### Searching crystals that contain vanadium for a chosen density of states near the Fermi level

Here we have 11 crystals that contain vanadium. We want one whose density of states near the Fermi level is 0.624 states/eV per atom, give or take 0.030 states/eV per atom. The runs use PBE in CP2K 2026.2, one candidate at a time. For each candidate, earlier calculations provide the volume per atom. The following table collects them.

\begin{tabular}{lr}
\hline
candidate & volume per atom (Å³) \\
\hline
VMnO4 (Cmmm) & 9.793 \\
TiVGe2 (Pmm2) & 15.542 \\
HfVMo2 (P2/m) & 16.397 \\
VB2 (P6/mmm) & 7.820 \\
VRu (CsCl type) & 13.653 \\
VSi (Cmmm) & 13.012 \\
VMoC2 (P4/mmm) & 9.829 \\
ZrHfVN3 (Imm2) & 11.318 \\
VSi2 (P6\_222) & 12.779 \\
VWSi3Ge (Amm2) & 13.737 \\
Nb3V2N5 (R-3m) & 9.998 \\
\hline
\end{tabular}

Earlier results for crystals that contain vanadium show a pattern. Those with a larger volume per atom mostly have a higher density of states near the Fermi level. We use this to choose the next candidate.

We begin with VMoC2 and obtain 0.576 states/eV per atom. The value is below the target. Next comes Nb3V2N5, whose volume per atom is larger at 9.998 Å³. The result is 0.644 states/eV per atom. This crystal meets the target of 0.624 states/eV per atom. The search ends after two runs.